**Finding the pressure that gives Si3Ge (R3m) a specified mean nearest-neighbour distance**

For Si3Ge (R3m), the pressure is sought at which the mean nearest-neighbour distance equals 2.360 Å within a tolerance of 0.001 Å. The calculations are done with Tersoff in LAMMPS. Calculations can be carried out only at the following settings: 0, 0.5, 1 and 1.5 GPa.

The search begins at 0 GPa, where the result is 2.364 Å.

It is known that pressure usually brings the atoms closer together. As the value so far is too high, the next setting lies on the side this indicates, and the run at 0.5 GPa gives 2.360 Å.

The result agrees with the target of 2.360 Å within the tolerance, so the search is complete after two runs.